Question: at which strain along [11-20] under uniaxial stress does the transverse strain of Si5Sn7 (P3m1) reach −0.38 %, within 0.05 %? Answered with GFN1-xTB calculations in tblite. Only the settings -2.4, -1.2, +1.2 and +2.4 % are open for runs.

Starting at +2.4 %, the result is −0.52 %.

The value so far is too low. Since a crystal that is stretched in one direction usually shrinks across it, the next setting is +1.2 %, which gives −0.25 %. No setting meets the tolerance. The target of −0.38 % lies between the results for +1.2 % and +2.4 %, two neighbouring settings, but neither is close enough. The closer one is +1.2 %, at −0.25 %. A straight line between the two results reaches −0.38 % at about +1.8 %.